Using UPET with PET-OMAD-S, runs at several values of the biaxial strain in the (100) plane are made until the volume per atom of TaNbSb2O10 (Pm) is within 0.03 Å³ of 13.94 Å³. Runs are available only at the following settings: -1.5, -0.75, 0, +0.75 and +1.5 %.

A first run at -1.5 % yields 13.51 Å³.

So far the result is too low. It is known that stretching a crystal usually gives it more volume, which points the search toward 0 %. That run gives 13.80 Å³.

A linear estimate based on the last two runs suggests +0.72 %. Since +0.75 % is the nearest setting available, that is where the next run goes. It gives 13.93 Å³.

This is close enough to 13.94 Å³, so no further runs are needed.

Each run described above appears in the table below, in the order in which it was carried out.

| strain (%) | volume per atom (Å³) |
|---|---|
| -1.5 | 13.51 |
| 0 | 13.80 |
| 0.75 | 13.93 |